The lattice parameter c of Fe5Co2Ni2Pt (P4mm) should come to 16.8250 Å, within 0.0400 Å. I search over the share of Fe replaced by Au, with SevenNet-0 in SevenNet. I can only run the calculation at 0, 5, 10 and 20 %.

The first run, at 20 %, gives 17.6039 Å.

I started at one end of the available settings and the value was too high. Every remaining setting lies on one side. With 10 % the value is 17.4232 Å.

Right way, too small a step. I try 5 %, which gives 17.1983 Å.

The last step went the right way, only not far enough. At 0 % the result is 16.8463 Å.

This result is within the tolerance, so no further runs are needed.